Among 10 films with (010) faces, which one has an ionisation energy of 7.8 eV, within 0.1 eV? LDA calculations in SIESTA are run for one candidate at a time. Relaxation of the structures was done earlier, with PBEsol. Known band gap, taken from earlier calculations, per candidate:

```
candidate,crystal structure,film,band gap (eV)
Cd3HgTe4(010),Cm,11.5 Å,1.302
ZrHfO4(010),P2_1/c,9.7 Å,3.931
Al2GaIn2As5(010),Cm,4.1 Å,1.714
AgBi2S3Cl(010),P2_1/m,6.0 Å,0.913
NbAlO4(010),Pnc2,11.5 Å,2.864
HfTiO4(010),Pc,9.9 Å,2.975
Rb2CaHfSe4(010),C2/m,4.0 Å,2.445
TlBiCl4(010),Cmmm,15.2 Å,1.579
NaLiSb2Se4(010),Cm,14.3 Å,0.346
MgSiP2(010),Pna2_1,4.0 Å,1.625
```

Among films with (010) faces, those with a larger band gap mostly have a higher ionisation energy. The search uses this.

The first candidate is Al2GaIn2As5(010). Its ionisation energy is 5.4 eV. Below the target. A larger band gap is needed, so ZrHfO4(010) comes next, with 3.931 eV. Its result is 7.8 eV. This crystal meets the target. Done.